Which uniaxial strain along z brings MgS (rock salt) to the wanted pressure?

The task is to find the uniaxial strain along z that brings the pressure of MgS (rock salt) to 0.42 GPa, within 0.20 GPa. Calculations with PBEsol in the unnamed code answer it. We restrict the search to -3, -2.5, -2, -1.5, -1, -0.5, +0.5, +1, +1.5, +2, +2.5 and +3 %, since the setup allows runs at these settings only.

The first result is -0.38 GPa, at +0.5 %. The current value is too low, and stretching a crystal lowers the pressure in it. The next run therefore uses -1.5 % and returns 1.26 GPa. The last two runs define a straight line that meets the target at roughly -0.48 %. We take -0.5 %, the nearest available setting, and obtain 0.40 GPa. The value is close enough to 0.42 GPa, so no further runs follow.